At which biaxial strain in the (001) plane does the volume per atom of SrZrTiPbO6 (F-43m) reach 13.40 Å³, within 0.03 Å³? PBE calculations in Quantum ESPRESSO are used to find out. Runs are available only at 0, +1.2, +2.4 and +3.6 %.

Run 1 at +3.6 %: 14.11 Å³.

The current value is too high, and stretching a crystal usually gives it more volume. This points to +1.2 % as the next setting. It gives 13.64 Å³.

A straight line through the last two runs reaches the target at about 0.0 %. The nearest available setting, 0 %, gives 13.41 Å³.

The value falls inside the tolerance, and the search ends here.